We search 13 crystals of space group P3m1 for one with an effective electron mass of 0.451 mₑ, within 0.030 mₑ, and calculate each candidate in turn with r2SCAN in VASP.

The table below lists the minimum direct gap of each candidate from earlier calculations.

```
candidate   minimum direct gap (eV)
ZnCd2HgSe4                     0.54
ZrHfSiO6                       2.89
MgSnPbS3                       0.81
YAlN2                          2.94
Al2BN3                         5.05
Si5GeC6                        3.54
MgCd2Se3                       1.52
Ga6As5P                        1.03
Mg2Hg2SeS3                     0.89
Al3GaIn4N8                     0.91
AlBAsN                         0.81
LiYSeO                         2.26
MgPbS2                         1.88
```

The choice of candidates follows earlier results for crystals of space group P3m1, in which those with a larger minimum direct gap mostly show a larger effective electron mass.

1. For YAlN2, the first candidate, we get 0.265 mₑ.
2. The value falls short, and Si5GeC6 (minimum direct gap 3.54 eV, which is larger) comes next, giving 0.449 mₑ.

So this crystal is the one we look for, found after two runs.